# Finding the biaxial strain in the (010) plane that gives W3MoS8 (Imm2) the wanted band gap

The question addressed here is at which biaxial strain in the (010) plane the band gap of W3MoS8 (Imm2) reaches 1.70 eV, within 0.01 eV, and calculations with tblite at the GFN1-xTB level are used to answer it. The structures had been optimised beforehand with PBE+D3(BJ), a different method from that of the present calculations. In practice this question can only be addressed at -3, -2, -1 and 0 %, since these are the only settings at which runs are possible.

The first run, at 0 %, gives 1.78 eV.

A value that is too high at the very end of the range leaves only the settings on one side to be tried, and the search accordingly moved to -2 %, where the result was 1.70 eV.

The result is therefore close enough to the target, and the search concluded after two runs.